The question is at which strain along a shortest lattice vector under uniaxial stress the band gap of Sb2Te2Se (single layer) reaches 0.612 eV, within 0.010 eV. Calculations with PBEsol in GPAW 26.7.0 answer it. All structures had already been relaxed with PBE. This is a different method from the one used for the values. The only settings that can be computed are 0, +1, +2 and +3 %.

The first run is at 0 %. It gives 0.651 eV.

With the starting setting at the edge of what is available and its result above the target, the search can only proceed in one direction. It moves to +2 %, where the calculation returns 0.526 eV.

A straight line through the last two runs reaches the target at about +0.6 %. The nearest available setting is +1 %. It gives 0.608 eV.

That meets the target of 0.612 eV. No further runs are needed.